Among 10 crystals of space group Cmc2_1, we look for one with a maximum zone-centre phonon frequency without LO shift of 569.4 cm⁻¹, to within 10.0 cm⁻¹. Candidates are calculated one after another with MACE-MPA-0 in MACE. The table below gives the known mean atomic mass of each candidate.

| candidate | mean atomic mass (u) |
|---|---|
| ZrMo2N3 | 54 |
| Al2InN3 | 35 |
| Ca2YInSe5 | 75 |
| ZnGeO2 | 43 |
| LaTaTe4 | 138 |
| NiRu3 | 90 |
| Ba2MgAs2 | 90 |
| RuMo2N3 | 56 |
| BaCa2P2 | 56 |
| VMo2N3 | 47 |

For crystals of space group Cmc2_1, earlier results indicate that the maximum zone-centre phonon frequency without LO shift is mostly lower where the mean atomic mass is higher. The choice of candidates follows this trend.

1. First candidate: Ba2MgAs2, with 225.7 cm⁻¹.
2. The last result is too low, so the next candidate has a lower mean atomic mass: Al2InN3, with 35 u. It gives 692.3 cm⁻¹.
3. Linear estimate: mean atomic mass about 49 u. Nearest remaining candidate: VMo2N3, 47 u. Result: 577.4 cm⁻¹.

This crystal meets the target 569.4 cm⁻¹ within the tolerance, so it is the one sought. The search ends after three runs.